# The volume per atom of GeSiC2 (P-6m2) as a function of biaxial strain in the (0001) plane: work so far

The question for GeSiC2 (P-6m2) is at which biaxial strain in the (0001) plane its volume per atom reaches 14.706 Å³, within 0.030 Å³. We answer it with PBE+D3(BJ) calculations in VASP 6.6.1. The setup allows runs at -0.75, 0, +0.75 and +1.5 % only, and nothing in between.

Our first calculation was done at 0 %. It gives 14.471 Å³. Our current value was too low. Physics helps here: stretching a crystal usually gives it more volume. That fixes the side of the next setting, +0.75 %, and the run there gave 14.689 Å³. That meets the target of 14.706 Å³ within the tolerance, which ends the search after two runs.